# Finding the biaxial strain in the plane normal to [001] that gives NiSi (Pnma) a chosen volume per atom

The question is at which biaxial strain in the plane normal to [001] the volume per atom of NiSi (Pnma) reaches 12.00 Å³, within 0.03 Å³. Calculations with r2SCAN in the unnamed plane-wave code answer it. Runs are available only at the following settings: -1.74, -1.17, 0, +1.07 and +4.33 %.

The search starts at 0 %. The value there is 11.90 Å³. The result up to now is too low. The relevant fact is that stretching a crystal usually gives it more volume. This points toward +4.33 %. At +4.33 % the value is 12.40 Å³. A straight line through the two latest points reaches the target at roughly +0.87 %. The setting +1.07 % comes closest. The run there gives 12.02 Å³. The result matches the target of 12.00 Å³ within the tolerance. The search stops after three runs.